The question is which of 9 crystals of three elements reaches a maximum zone-centre phonon frequency without LO shift of 657 cm⁻¹, to within 20 cm⁻¹. Each candidate is calculated in turn using r2SCAN in the unnamed plane-wave code.

Values of bulk modulus from earlier calculations are collected for all candidates in the following table.

```
candidate                  bulk modulus (GPa)
Li2HfF6 (P-31m)                         66.70
LaWO4 (Cmmm)                           174.11
Al3AsN2 (I-4m2)                        142.71
ScWO4 (Cmmm)                           220.96
GaIn6Sb7 (R3)                           44.28
BaSiO3 (cubic perovskite)              205.10
KLuTe2 (R-3m)                           31.61
BaTiO3 (R3m)                           114.79
ScIn3C3 (P6_3/mmc)                     124.73
```

The choice was guided by earlier results for crystals of three elements, among which those with a higher bulk modulus mostly also have a higher maximum zone-centre phonon frequency without LO shift. We start with KLuTe2, which gives a maximum zone-centre phonon frequency without LO shift of 148 cm⁻¹. The value lies below the target. The next candidate, LaWO4, has a higher bulk modulus of 174.11 GPa and gives 801 cm⁻¹. A straight line through the last two results puts the target at a bulk modulus of about 142.69 GPa. Of the remaining candidates, Al3AsN2 comes nearest (142.71 GPa), and it gives 639 cm⁻¹. This is within the tolerance, and the search ended after three runs with this crystal.